We are given 15 crystals that contain silicon. We look for one whose bulk modulus equals 86 GPa to within 6 GPa. Each candidate is calculated separately with GFN1-xTB in tblite. The table lists the volume per atom of each candidate. These values come from earlier calculations.

```
candidate,structure,volume per atom (Å³)
SiGe2,Cmcm,23.5
Si7GeSn2,Imm2,24.0
Si4GeSnC4,Imm2,13.2
TaSi5Ge6,C2,23.0
Si3PbC4,P3m1,12.6
TiSi5N8,F-43m,9.1
HfSi4GeN8,R3m,9.7
TiSi8SnC10,R3m,11.5
ZrSi4GeN8,C2/m,9.6
Si3Ge6Sn5,R3m,26.7
Si4GeSn,Pmma,23.8
Si4Ge6SnPb,Cm,25.0
HfSi5N8,R-3m,9.4
SiGe,NiAs type,18.6
Si3Ge3PbC,P3m1,21.6
```

For crystals that contain silicon, earlier results link the volume per atom to the bulk modulus. A larger volume per atom mostly comes with a lower bulk modulus. The search follows this trend.

The first candidate is TiSi8SnC10. Its bulk modulus comes out as 195 GPa. That value is too high. A larger volume per atom should help, so we try TaSi5Ge6 (23.0 Å³). The result is 77 GPa. A straight line through the last two results puts the target at a volume per atom of about 22.1 Å³. Of the remaining crystals, Si3Ge3PbC comes nearest, with 21.6 Å³. It gives 82 GPa. That is close enough to 86 GPa. This crystal is our answer.